Calculations with r2SCAN+D3(BJ) in VASP are used to find the share of S replaced by Se at which WS2 (R3m) has a lattice parameter c of 19.634 Å, to within 0.040 Å. No settings other than 0, 16.7, 50, 83.3 and 100 % were considered in the runs.

The first calculation, at 50 %, results in 19.256 Å. Too low a value is obtained, so a second run is made at 100 % to establish the direction. The result is 19.615 Å. The target of 19.634 Å is met within the tolerance, and the search is stopped.